Selecting from films that contain silicon by ionisation energy

The question is which of 12 films that contain silicon has an ionisation energy of 5.789 eV, within 0.200 eV. The ionisation energy is calculated for one candidate at a time with PBEsol in the unnamed code.

The mean nearest-neighbour distance of each candidate is known from earlier calculations and is listed below.

| candidate | crystal structure | film | mean nearest-neighbour distance (Å) |
|---|---|---|---|
| WSiO4(110) | I4_1md | 4.3 Å | 1.73 |
| MgSiO3(110) | Cmcm | 7.7 Å | 1.77 |
| LaTaSi2O8(100) | I-4m2 | 6.9 Å | 1.73 |
| SiGeSnN4(010) | P2_1/m | 7.8 Å | 1.78 |
| SiGeN2O(100) | P2_1 | 9.6 Å | 1.68 |
| HfSiO4(110) | I4_1/amd | 9.3 Å | 1.72 |
| Si3GeSnC3(11-20) | R3m | 6.7 Å | 1.94 |
| SiS2(110) | I-42d | 11.7 Å | 2.09 |
| Sr3SiO(100) | Pnma | 10.6 Å | 2.61 |
| LaSi(010) | Pnma | 4.0 Å | 2.67 |
| ThHfSi2O8(100) | I-4m2 | 10.3 Å | 1.73 |
| Si7S2O12(0001) | – | 13 Å, S at the surface | 1.65 |

The choice of the next candidate is guided by earlier results for films that contain silicon, in which a larger mean nearest-neighbour distance is mostly accompanied by a lower ionisation energy.

The first candidate is Si3GeSnC3(11-20), with a calculated ionisation energy of 4.601 eV.

Since the value falls short of the target, the next candidate should have a smaller mean nearest-neighbour distance. The calculation for HfSiO4(110), whose mean nearest-neighbour distance is 1.72 Å, gives 7.908 eV.

A straight line through the last two results puts the target at a mean nearest-neighbour distance of about 1.86 Å. Of the remaining candidates, SiGeSnN4(010) comes closest (1.78 Å), and it gives 5.738 eV.

This satisfies the tolerance, so the crystal is the one sought. The search required three runs in total.